### Selecting from films that contain gallium by ionisation energy

We seek, among 10 films that contain gallium, one with an ionisation energy of 4.977 eV (tolerance 0.020 eV). Candidates are calculated one by one with PBE in Quantum ESPRESSO 7.5.

The following table lists the band gap for each candidate, taken from earlier calculations.

```
candidate          crystal structure                    film  band gap (eV)
Al2GaAsN2(100)                  P2_1                  15.5 Å            1.6
Al3Ga2N5(11-20)                    –  8 Å, Ga at the surface            2.3
GaIn3Sb4(010)                     Cm                   4.6 Å            1.0
Al3Ga2Sb4As(100)                Imm2                   4.3 Å            0.8
Al2GaInN4(010)                    Cm                   4.9 Å            1.0
AlGa2InAs4(11-20)                R3m                  10.3 Å            0.9
Ga2InP3(110)                  Cmc2_1                   7.8 Å            1.8
GaAlSb2(11-20)                  P3m1                   4.4 Å            1.4
GaTlTeSe(100)                 P4/mbm                   8.5 Å            0.8
GaAlP2(010)                   Pmc2_1                  13.4 Å            1.4
```

For films that contain gallium, earlier results show the ionisation energy is mostly higher where the band gap is larger. That points the way. Candidate 1 is Al2GaAsN2(100), with an ionisation energy of 5.421 eV. Since the value exceeds the target, we choose a smaller band gap: AlGa2InAs4(11-20) (0.9 eV), which gives 4.983 eV. That is close enough to the target, so this crystal is the answer.